**A search for a given Debye temperature among crystals of three elements**

In this exercise, the Debye temperature of 10 crystals of three elements is calculated one at a time with PET-OMAD-S in UPET until one comes within 10.0 K of 1386.1 K.

The following table gives the mean atomic mass, which is known in advance for all candidates:

```
candidate,structure,mean atomic mass (u)
TiTaAg2,P-6m2,111.14
Cd2TeS,Cm,96.12
Ba5Br8Cl2,P4/n,93.12
Sn2SbI,P-6m2,121.52
B3PN2,I-4m2,15.24
Li3MgAl4,P-4m2,19.13
Li2GaPb,P4/mmm,72.70
Cd3HgTe4,P-4m2,131.03
K4Br3Cl,Pm-3m,53.94
Ti4Al3Cu,I4/mmm,41.99
```

For crystals of three elements, the mean atomic mass and the Debye temperature mostly move in opposite directions in earlier results, with a higher mean atomic mass going with a lower Debye temperature. The choice below follows this.

As a first candidate, Li3MgAl4 gives 400.5 K. With the value below the target, B3PN2 is chosen for its lower mean atomic mass of 15.24 u. It yields 1392.9 K. That is within the tolerance, so this crystal is the answer, found after two runs.